Goal: an in-plane stress of 2.1 GPa for CaZn2 (P6/mmm), within 0.2 GPa, set by biaxial strain in the (0001) plane. All runs are PBE calculations in SIESTA. Calculations can be set up at -2, -1, +1 and +2 % and at no other settings.

Run 1 is at -2 %: -2.3 GPa. The current value is too low, and more stretching needs more tensile stress. The search therefore moves to -1 %. The result there is -1.6 GPa. Continuing in the same direction to +1 % gives 0.8 GPa. From a straight line through the last two points, the target lies near +2.1 %. At +2 %, the nearest setting, the result is 2.1 GPa. That meets the target within the tolerance. The search stops here after four runs.